### On the share of K replaced by Tl at which KCl (rock salt) attains a set refractive index

For KCl (rock salt), the share of K replaced by Tl is varied until the refractive index equals 1.681 within 0.020. All runs use PBE in VASP 6.6.1. Only the settings 0, 25, 50 and 100 % can be used for runs.

At 100 %, the first result is 2.011.

The result from the first run, made at one end of the settings, is too high. The search is thus confined to one side, and 25 % follows. The value obtained is 1.668.

With this, the target of 1.681 is matched within the tolerance. The search ends here.